To find which of 13 crystals of space group Cmc2_1 has a band gap within 0.1 eV of 1.3 eV, I calculated the candidates in turn with PBEsol, using GPAW 26.7.0. Earlier calculations give the formation energy for each candidate, as follows:

```
candidate,formation energy (eV/atom)
NaLiS3,-0.730
Ba2Nb2O7,-2.987
Ti2SN2,-1.265
Sr2YInSe5,-1.610
Cu2AuCl3,-0.276
Ni4Si3Ge,-0.528
LiSnSb,-0.242
Mg3Se2S,-1.288
AlIn2As3,-0.274
GeSn3C2,0.691
TaVO4,-2.427
Pt4Si3Ge,-0.663
MoCS,0.203
```

I chose with one rule in mind: for crystals of space group Cmc2_1, earlier results show the formation energy and the band gap mostly move in opposite directions, so a higher formation energy points to a smaller band gap.

The first crystal I calculated was AlIn2As3, which gave 0.4 eV.

As the last result was too low, the search moved to a lower formation energy and took Ti2SN2 (-1.265 eV/atom), giving 1.3 eV.

So this one fits, and I did not need to look further.